**Tuning the Fermi velocity of NiSi (Pmmn) by varying the strain along [010] under uniaxial stress**

The task is to find the strain along [010] under uniaxial stress at which NiSi (Pmmn) has a Fermi velocity of 5.865 ×10⁵ m/s, within 0.004 ×10⁵ m/s. For this, calculations are made with PBEsol in GPAW 26.7.0. It should be kept in mind that runs are possible at 0, +0.5, +1 and +1.5 % and at no other settings.

The first run is made at +1.5 %, and a value of 5.769 ×10⁵ m/s is obtained. The first run was made at an end of the range, and the value obtained was too low. Only the settings on one side therefore remain, so +1 % is tried next. It gives 5.832 ×10⁵ m/s. The value has moved towards the target, but not far enough. So the setting is moved further in the same direction, to +0.5 %, where 5.866 ×10⁵ m/s is obtained. The target is therefore met within the tolerance, and the search ends here after three runs.